**Finding the biaxial strain in the (0001) plane that gives SrZrN2 (R-3m) the wanted density**

We're searching for the biaxial strain in the (0001) plane that gives SrZrN2 (R-3m) a density of 5.626 g/cm³, plus or minus 0.020 g/cm³, by running MACE-MPA-0 in MACE 0.3.16 at several settings. The set of possible runs is limited to 0, +1.2, +2.4 and +3.6 %.

The first run, at 0 %, gives 5.838 g/cm³.

The current value is too high. It is known that stretching a crystal usually lowers its density. Following that, the next setting is +1.2 %, with a result of 5.728 g/cm³.

Using a straight line through the two latest runs, we'd expect the target at about +2.3 %. We run the nearest setting, +2.4 %, and get 5.622 g/cm³.

Since this is within the tolerance of the target value, there is no need for another run.